### A worked search: matching a target effective hole mass among crystals that contain nitrogen

Our question: among 12 crystals that contain nitrogen, which one has an effective hole mass of 0.677 mₑ, to within 0.060 mₑ? Each candidate is calculated separately with r2SCAN in VASP 6.6.1.

Earlier calculations give the minimum direct gap for every candidate, as shown in the following table.

| candidate | structure | minimum direct gap (eV) |
|---|---|---|
| YHfNO2 | Pmma | 1.474 |
| In5BN6 | R3 | 0.470 |
| Al2GaN3 | Immm | 3.591 |
| Y3Sc2AlN6 | Cm | 0.949 |
| Sc6AlInN8 | C2/m | 0.993 |
| Al5InN6 | P2/m | 4.388 |
| Sc2AlInN4 | C2/m | 2.208 |
| YSc3In4N8 | P3m1 | 1.326 |
| Y3Sc2BN6 | P2/m | 0.709 |
| AlIn7N8 | Pm | 0.362 |
| Y2Sc2GaN5 | C2/m | 1.640 |
| Y2AlBN4 | Cm | 2.556 |

Earlier results tell us something helpful about crystals that contain nitrogen: those with a larger minimum direct gap mostly have a larger effective hole mass. We let this guide the search.

1. The first candidate is Y3Sc2BN6, and its effective hole mass comes out as 0.346 mₑ.
2. We are below the target, so we go to YHfNO2, whose minimum direct gap of 1.474 eV is larger. This gives 0.514 mₑ.
3. From a linear estimate through the last two points, the target lay near a minimum direct gap of 2.216 eV. The nearest candidate left was Sc2AlInN4, with 2.208 eV. Its result was 0.656 mₑ.

We are now close enough to the target of 0.677 mₑ, and this crystal is the one we wanted.